# Films with (010) faces with a chosen ionisation energy

This entry searches 10 films with (010) faces for one with an ionisation energy of 5.004 eV, within 0.060 eV. Each candidate is calculated in turn with PBE in GPAW. From earlier calculations, the candidates have the following values of mean nearest-neighbour distance.

```
candidate        crystal structure                    film  mean nearest-neighbour distance (Å)
AlGa4As5(010)                   Cm                   6.1 Å                               2.4823
KInI2(010)                       –  12 Å, K at the surface                               3.3506
AlIn4As5(010)                   Cm                   6.5 Å                               2.5903
Zn2CdO3(010)                  Imm2                  20.4 Å                               2.0082
HfSnO4(010)                   Pnc2                   9.8 Å                               2.0226
Al3AsP2(010)                  Imm2                  17.6 Å                               2.3851
AlGa2SbAs2(010)                 Cm                   4.2 Å                               2.4726
TaTlS3(010)                   Pnma                   3.5 Å                               2.4084
HfTiS4(010)                     Pc                  12.4 Å                               2.3996
Ge5Te3SeS(010)                  Cm                   4.1 Å                               2.6313
```

Earlier results for films with (010) faces show that those with a larger mean nearest-neighbour distance mostly have a lower ionisation energy, which helps guide the choice.

A first calculation for HfTiS4(010) yields an ionisation energy of 6.185 eV. Too high. Moving to a larger mean nearest-neighbour distance, the next choice is Ge5Te3SeS(010) (2.6313 Å), which yields 4.858 eV. Drawing a straight line through the two latest results, the target should lie near a mean nearest-neighbour distance of 2.6058 Å. The closest remaining candidate is AlIn4As5(010) (2.5903 Å), which yields 5.006 eV. This crystal is within the tolerance, and the search is complete.